# The biaxial strain in the (001) plane at which Li2CdSnS4 (Pmn2_1) reaches a chosen minimum direct gap

At which biaxial strain in the (001) plane does the minimum direct gap of Li2CdSnS4 (Pmn2_1) come to 1.839 eV, within 0.020 eV? This is determined here with PBEsol calculations carried out in the unnamed code. The calculations are possible at the settings 0, +1.2, +2.4 and +3.6 % and at no others.

The first calculation, at 0 %, gives 1.923 eV. The search began at one of the two extreme settings, and the value obtained there was too high. This leaves only the settings on a single side as options, and +2.4 % was run next. It gave 1.726 eV.

A linear estimate from the last two points puts the target at roughly +1.0 %. The next run is therefore made at +1.2 %, the nearest available setting, and gives 1.844 eV. The value now agrees with the target of 1.839 eV within the tolerance, and the search is complete after three runs.